I want to find the biaxial strain in the (010) plane at which the density of ZrHfO4 (P2_1) reaches 8.461 g/cm³, within 0.030 g/cm³, using PBEsol calculations in Quantum ESPRESSO. My runs have to be done at one of -1.5, 0, +1.5 and +3 %.

First setting tried: 0 %. Result: 8.311 g/cm³. So far the result is too low. I know that stretching a crystal usually lowers its density, so the next setting to try was -1.5 %. It gave 8.479 g/cm³. This is within tolerance, so the search ends after two runs. Exactly 8.461 g/cm³ would come at about -1.34 %, interpolating between runs.